The aim is to find the biaxial strain in the (001) plane at which CrRh3 (Cu3Au type) has a Fermi velocity of 4.890 ×10⁵ m/s, within 0.010 ×10⁵ m/s. The Fermi velocity is calculated with PBEsol in VASP. The available settings are limited to -2, -1, 0, +1 and +2 %.

We start at 0 %, which gives 4.959 ×10⁵ m/s. The value is above the target. Since a single run gives no direction, a second run follows at -1 %, with 5.001 ×10⁵ m/s.

A linear estimate from the last two runs places the target near +1.6 %. The closest setting that can be run is +2 %, and it gives 4.801 ×10⁵ m/s. Drawing a straight line through the last two results gives about +0.7 % for the target. We use +1 %, the nearest available setting, and obtain 4.893 ×10⁵ m/s. This run is within the tolerance, and the search concludes after four runs.